# Which of the crystals that contain strontium has the wanted formation energy

Among 8 crystals that contain strontium, one with a formation energy of -0.89 eV/atom is sought, within 0.10 eV/atom. The formation energy comes from r2SCAN runs in GPAW, one candidate after the other. The table lists the volume per atom of each candidate, taken from earlier calculations.

```
candidate                  volume per atom (Å³)
SrTiTe3 (P6_3/mmc)                        31.28
Sr2TiSnO6 (Fm-3m)                         12.66
SrSnO3 (cubic perovskite)                 13.33
SrCu2Sb2 (P4/nmm)                         22.47
SrAl2B2S7 (R32)                           26.84
SrTiAl2O6 (R32)                           10.15
SrCu4CS (P-6m2)                           17.40
Sr2HfRuO6 (I4/m)                          12.90
```

Earlier results for crystals that contain strontium show that those with a larger volume per atom mostly have a higher formation energy. This guides the choice of candidate. The search starts with SrCu4CS, which gives 0.43 eV/atom. Too high. Next comes Sr2TiSnO6, with a smaller volume per atom of 12.66 Å³. Result: -2.95 eV/atom. Linear estimate: a volume per atom of about 15.55 Å³. Nearest remaining candidate: SrSnO3, at 13.33 Å³. Result: -2.46 eV/atom. After three runs, no match has been found. The results and the guiding rule place the volume per atom of the wanted crystal between 13.33 Å³ and 17.40 Å³, but no untried candidate lies in that interval. The nearest value came from SrCu4CS: 0.43 eV/atom.